## Tuning the density of Sc3CoB2C2 (Imm2) by biaxial strain in the (010) plane

This search looks for the biaxial strain in the (010) plane that gives Sc3CoB2C2 (Imm2) a density of 4.290 g/cm³, with a tolerance of 0.004 g/cm³. All runs use PBEsol in VASP. The available settings are limited to -1, -0.5, 0, +0.5 and +1 %.

The run at 0 % comes first and gives 4.268 g/cm³. It is known that stretching a crystal usually lowers its density. The value so far being too low, -1 % was chosen next and gave 4.316 g/cm³.

A straight line through the last two runs reaches the target at about -0.46 %. The nearest available setting, -0.5 %, gives 4.291 g/cm³. The target of 4.290 g/cm³ is met within the tolerance, and the search is complete.